Which of 8 sheets that contain tellurium has an interlayer binding energy of 0.6010 J/m², within 0.0200 J/m²? The interlayer binding energy is calculated for one candidate at a time with PBE+D3(BJ) in VASP 6.6.1.

The table lists the layer spacing of every candidate, taken from earlier calculations.

| candidate | form | layer spacing (Å) |
|---|---|---|
| BiAsTeSe2 | turned 180°, Te over Bi | 9.67 |
| TaTeS | parallel, S over Ta | 6.40 |
| Pt2TeS | turned 180°, S over Te | 6.71 |
| Bi2TeSe2 | turned 180°, Se over Se | 10.85 |
| Sc2Te2Se | parallel, Te over Te | 9.74 |
| ZrTeSe | turned 180°, Te over a hollow | 6.50 |
| In2Te3 | turned 180°, Te over Te | 10.90 |
| MoTeSe | parallel, Se over Te | 7.29 |

Among sheets that contain tellurium, a larger layer spacing has mostly gone with a lower interlayer binding energy in earlier results, and the search uses this.

We begin with ZrTeSe. Its interlayer binding energy comes out as 0.4770 J/m². To raise the result, we choose TaTeS, whose layer spacing of 6.40 Å is smaller. The calculation gives 0.5983 J/m². This crystal is therefore the one sought, and the search ends after two runs.